# Determination of the pressure at which GeBi2Te4 (R-3m) attains a given band gap

Calculations with rev-vdW-DF2 in VASP 6.6.1 are used to determine the pressure at which the band gap of GeBi2Te4 (R-3m) equals 0.401 eV, within 0.008 eV. Calculations can be carried out at the following settings only: 0, 1.5, 3 and 4.5 GPa.

The first run, at 0 GPa, gives 0.501 eV. A result that is too high was obtained at the extreme setting used first. Hence only the settings on the remaining side need be considered. With 1.5 GPa, the value 0.425 eV is found. The change was in the right direction but too small. A run at 3 GPa, further along, yields 0.387 eV. Between 1.5 GPa and 3 GPa, which are neighbours among the available settings, the result passes through 0.401 eV. Neither value is within the tolerance, however. The setting 3 GPa comes closest, giving 0.387 eV. If a straight line is drawn between the two results, the target is met at about 2.4 GPa.

The table below lists the runs described above, in the order in which they were performed.

```
pressure (GPa)  band gap (eV)
0                       0.501
1.5                     0.425
3                       0.387
```